## Change in volume per atom of Hf2GeSnO8 (Cmm2) as a function of pressure

The change in volume per atom of Hf2GeSnO8 (Cmm2) depends on the pressure. The setting at which it reaches -2.9 %, within 0.1 %, is located here by calculations with PET-OMat-S in UPET. Only the settings 2, 4, 6 and 8 GPa are accessible to calculation.

The first run, at 8 GPa, gives -3.7 %. The search began at a setting at the edge of the range, where the value proved too low. This leaves settings on a single side, of which 4 GPa comes next. Its result is -2.0 %. On a linear estimate from the preceding two runs, the target should be met near 6.1 GPa. The next run is at 6 GPa, the nearest setting available, and gives -2.9 %. The result is thus close enough to the target, and the search is complete after three runs.